Target: a lattice parameter b of 3.3958 Å for In4AsN3 (Cm), within 0.0200 Å. Setting to vary: share of In replaced by Ga. Each value is calculated with PET-OMAD-S in UPET. The setting is limited to a fixed set. It can take 0, 25, 50 and 100 %, and nothing in between.

We start at 100 %. The result is 3.3035 Å.

As the first run was made at an end of the range and fell short, there is just one direction left to explore. Trying 25 % gives 3.5079 Å.

The last two runs define a straight line. It meets the target at roughly 66 %. At 50 %, the nearest setting, we get 3.3839 Å.

The tolerance is met, and no further run is needed.